Calculations with PBEsol in GPAW were used to find the biaxial strain in the (001) plane at which ZrTiO4 (Cmmm) has a volume per atom of 11.453 Å³, within 0.020 Å³. The answer has to be looked for among -1, -0.5, 0, +0.5 and +1 %, since runs are possible at these settings only.

A first run was made at 0 % and gave 11.499 Å³. The run so far gave a value that is too high, and stretching a crystal usually gives it more volume. This points towards -0.5 %, which was run next and gave 11.424 Å³. The search ended without a suitable setting. The results for -0.5 % and 0 %, which are neighbours among the available settings, enclose the target of 11.453 Å³, yet both lie outside the tolerance. -0.5 % comes closest, at 11.424 Å³, and linear interpolation between the two gives about -0.31 % for the target.